Screening crystals of two elements by shear modulus

Question: which of 13 crystals of two elements reaches a shear modulus of 70.2 GPa, within 4.0 GPa? I answer it one calculation at a time, with PET-MAD-S 1.6 in UPET.

The volume per atom of every candidate is already known from earlier calculations. I list them here.

<table>
<tr><th>candidate</th><th>volume per atom (Å³)</th></tr>
<tr><td>YPt3 (Cu3Au type)</td><td>17.31</td></tr>
<tr><td>BaSi2 (P4_332)</td><td>25.32</td></tr>
<tr><td>GaTe (rock salt)</td><td>25.17</td></tr>
<tr><td>GeSn (rock salt)</td><td>23.93</td></tr>
<tr><td>RuGe2 (I4/mcm)</td><td>15.45</td></tr>
<tr><td>Ta3Al5 (Pmmm)</td><td>16.02</td></tr>
<tr><td>NaF (rock salt)</td><td>12.15</td></tr>
<tr><td>In4Cu (Ccce)</td><td>23.19</td></tr>
<tr><td>CoSi (P2_13)</td><td>10.49</td></tr>
<tr><td>HfC (P6_3/mmc)</td><td>14.92</td></tr>
<tr><td>YB2 (P6/mmm)</td><td>12.24</td></tr>
<tr><td>Ti4Al3 (P6_3/m)</td><td>16.38</td></tr>
<tr><td>WMo3 (Pmma)</td><td>15.86</td></tr>
</table>

Earlier results for crystals of two elements show that those with a larger volume per atom mostly have a lower shear modulus. I use this to choose candidates.

Starting with WMo3: 104.3 GPa.

Too high. Moving to a larger volume per atom, the next choice is In4Cu (23.19 Å³), which yields 13.8 GPa.

A linear estimate gives a volume per atom of about 18.62 Å³. Among the remaining candidates, YPt3 is closest with 17.31 Å³. It gives 68.9 GPa.

Done: YPt3, with 68.9 GPa.